Screening crystals of space group P4/mmm by their Young's modulus

Which of 10 crystals of space group P4/mmm has a Young's modulus of 90.1 GPa, within 5.0 GPa? To find out, we calculate the Young's modulus with PBE in CP2K, one candidate at a time. We begin with what earlier calculations tell us: the volume per atom of every candidate, shown in the table below.

| candidate | volume per atom (Å³) |
|---|---|
| LaSc2S4I | 31.0 |
| LiInSe | 26.0 |
| GaNi3Hg2 | 14.8 |
| LaSc2S4Cl | 28.9 |
| ZrZn2Al | 16.9 |
| RhRu | 14.1 |
| CdSnSeS | 24.6 |
| LaTi2S4I | 26.8 |
| LaSc2S4Br | 29.7 |
| Sr2SeS | 29.7 |

Among crystals of space group P4/mmm, earlier results show that the Young's modulus is mostly lower when the volume per atom is larger. This guided which candidate we tried.

The first candidate is LaSc2S4Cl, and its Young's modulus comes out as 44.1 GPa. That lies below the target, so we move to LaTi2S4I, which has a smaller volume per atom of 26.8 Å³. The calculation gives 70.1 GPa. A straight line through the last two results puts the target at a volume per atom of about 25.2 Å³. Of the candidates left, CdSnSeS comes nearest, with 24.6 Å³, and it gives 71.3 GPa. That is too low. The next candidate should have a smaller volume per atom, so we choose GaNi3Hg2, with 14.8 Å³, and obtain 89.5 GPa. With this result the crystal meets the requirement, and the search stops.